The runs below search 10 crystals of space group P-4m2 for one with a density of 9.48 g/cm³, within 0.40 g/cm³. Candidates are taken in turn, and each is calculated with PBE in the unnamed code.

The following table lists the candidates together with their mean atomic masses, which were available beforehand.

```
candidate  mean atomic mass (u)
Ga5InAs6                  76.08
Mn2RuSe4                  75.26
Zn4SeS3                   54.58
Pt3Ge2                   146.10
CdF2                      50.14
Ta3Mo                    159.70
Ga2SiS                    49.90
B2BiP                     65.39
Mo6H                      82.39
Cd2TeO                    92.10
```

Since earlier results for crystals of space group P-4m2 show that those with a higher mean atomic mass mostly also have a higher density, the mean atomic mass served as a guide in choosing the next candidate.

The search starts with CdF2, whose density comes out at 5.30 g/cm³. The value falls short, so Mo6H is calculated next, as its mean atomic mass of 82.39 u is higher. This gives 9.75 g/cm³. With this the search ended, since this crystal meets the target of 9.48 g/cm³, after two runs in total.